**Finding a match for a given Fermi velocity in crystals of space group R3m that contain selenium**

Task: find which of 9 crystals of space group R3m that contain selenium has a Fermi velocity of 6.81 ×10⁵ m/s, within 0.10 ×10⁵ m/s. The Fermi velocity is calculated for one candidate at a time, with rVV10 in the unnamed code. The search starts from the known mean atomic mass of each crystal, listed here.

| candidate | mean atomic mass (u) |
|---|---|
| TaSe2 | 113 |
| NbSe2 | 84 |
| HgSnTeSe | 131 |
| TiSe2 | 69 |
| ReSeS | 99 |
| ZrSe2 | 83 |
| TaSeS | 97 |
| CdSnTeSe | 109 |
| NbSeS | 68 |

For crystals of space group R3m that contain selenium, earlier results show a trend: those with a higher mean atomic mass mostly have a higher Fermi velocity. The search uses this. Start: TiSe2, with a Fermi velocity of 1.48 ×10⁵ m/s. Too low. Next is a crystal with a higher mean atomic mass: HgSnTeSe, at 131 u. It gives 6.86 ×10⁵ m/s. This crystal fits the target 6.81 ×10⁵ m/s. The search ends here, after two runs.